# SnPb3Te3Se (P4/mmm): transverse strain controlled by strain along [110] under uniaxial stress

Question: at which strain along [110] under uniaxial stress does the transverse strain of SnPb3Te3Se (P4/mmm) reach 0.045 %, within 0.004 %? Calculations with PBEsol in GPAW answer it. Runs are possible only at the following settings: -1, -0.5, +0.5 and +1 %.

First run: +1 %, giving -0.045 %.

The result so far is too low. As a crystal that is stretched in one direction usually shrinks across it, the search moves to +0.5 %, which yields -0.022 %.

Drawing a straight line through the last two results puts the target near -0.96 %. The run at -1 %, the nearest setting, gives 0.044 %.

That is within the tolerance. The search stops here, after three runs.